Tuning the refractive index at 193 nm of PbS (Cmcm) through the pressure

To find the pressure at which PbS (Cmcm) has a refractive index at 193 nm of 1.267, within 0.005, a series of r2SCAN+rVV10 calculations was run in VASP. Runs can be performed at 0, 2, 4, 6 and 8 GPa, and at no settings in between.

A first calculation at 0 GPa returns 1.237. The opening run sat at one end of the available settings, and the value it produced was too low. The remaining candidates all lie on one side, so 4 GPa comes next. Its result is 1.267. The value is close enough to the target, and the search ends after two runs.